The aim is to find, among 14 crystals of four elements, a crystal whose minimum direct gap is 6.24 eV within 0.20 eV. We use HSE06 in VASP and calculate one candidate at a time. The crystal structures were relaxed beforehand with r2SCAN.

We already know the mean atomic mass of all candidates. It is listed here.

```
candidate,structure,mean atomic mass (u)
ZnHgTeS,P3m1,106.4
Ba2MgWO6,Fm-3m,57.9
ZrTiPb2O6,Pmm2,64.9
Y6ScBN8,P2/m,43.8
RbKNb2O6,R3m,40.6
CaCdC2O6,R-3,27.3
ZrHfTiO6,Imm2,46.0
GaCu2BS4,I-42m,42.0
Si2GePbO8,P3m1,38.7
Zn3Pb3Te5S,P3m1,124.0
BaZn2AsP,P4mm,74.8
Sr2NbInO6,Fm-3m,47.9
Ti2SiPbO6,P4mm,42.7
CdSiSbN,P3m1,69.1
```

The choice is guided by a trend seen in earlier results for crystals of four elements: a higher mean atomic mass mostly means a smaller minimum direct gap.

1. Our first choice is Zn3Pb3Te5S, with a result of 1.89 eV.
2. This is too low, so we go to a crystal with a lower mean atomic mass: Ba2MgWO6, whose mean atomic mass is 57.9 u. It gives 4.19 eV.
3. Too low, so we pick a lower mean atomic mass. For CaCdC2O6, with 27.3 u, we get 6.37 eV.

So this is the crystal that matches the target of 6.24 eV, and the search ends.